Our goal here is a mean nearest-neighbour distance of 3.82 Å for Ba (bcc), within 0.02 Å. We vary the pressure and calculate each setting with PBEsol in ABINIT 10.8.3. We can only run calculations at 0, 1.5, 3 and 4.5 GPa, so those are the settings we have to work with.

The first run, at 0 GPa, gives 4.24 Å. Right now we are too high. Here the physics helps: pressure usually brings the atoms closer together. That points us to 1.5 GPa, which gives 4.05 Å. We take a linear estimate through the last two runs: about 3.3 GPa. The nearest available setting, 3 GPa, gives 3.92 Å. If we draw a straight line through the last two points, it reaches the target near 4.2 GPa. We run the closest available setting, 4.5 GPa, and get 3.81 Å. We now hit 3.82 Å within the tolerance, which finishes the search after four runs.